Selection by density of states near the Fermi level among crystals that contain titanium

Among 9 crystals that contain titanium, a crystal with a density of states near the Fermi level of 0.354 states/eV per atom is sought, within a tolerance of 0.030 states/eV per atom. Each candidate is calculated in turn, with optB86b-vdW in VASP. All calculations start from geometries relaxed with PBEsol.

The mean atomic mass of each candidate, known beforehand, is given in the table below.

```
candidate	structure	mean atomic mass (u)
TiAlN2	P4/nmm	25.7
Hf3TiB4	Cmmm	78.3
TiVNiGe	Pmn2_1	57.5
TiN	rock salt	30.9
TiTaNbC3	I4mm	59.6
Ti3CrN4	C2/m	31.5
TiPd	P2_1/m	77.1
Hf2TiMoN4	I4/mmm	69.6
Sr2TiNbO6	P4/mmm	41.2
```

The choice is guided by a trend seen in earlier results for crystals that contain titanium: where the mean atomic mass is higher, the density of states near the Fermi level is mostly higher as well. The search began with TiPd. Its density of states near the Fermi level came out as 1.073 states/eV per atom. The value lies above the target. The next calculation was for Ti3CrN4, which has a lower mean atomic mass (31.5 u), and the result was 0.361 states/eV per atom. The result matches the target of 0.354 states/eV per atom, so this is the crystal that was looked for. The search took two runs.